Adjusting the biaxial strain in the (001) plane to reach a target mean nearest-neighbour distance in LaTiO3 (cubic perovskite)

The task is to find the biaxial strain in the (001) plane at which LaTiO3 (cubic perovskite) has a mean nearest-neighbour distance of 2.111 Å, within 0.002 Å. For this, calculations are made with PET-MAD-S 1.6 in UPET 0.3.1. Runs are restricted to a fixed set of settings, namely -2.4, -1.2, 0, +1.2 and +2.4 %.

To begin with, a calculation is made at 0 %. It gives 2.128 Å. So far the result is too high. It is known that stretching a crystal usually moves its atoms apart. Accordingly, -1.2 % is tried next, and 2.110 Å is obtained.

The difference from the target, 2.111 Å, is now within the tolerance, so the search can be ended. If the runs are interpolated, exactly 2.111 Å would be reached at about -1.13 %.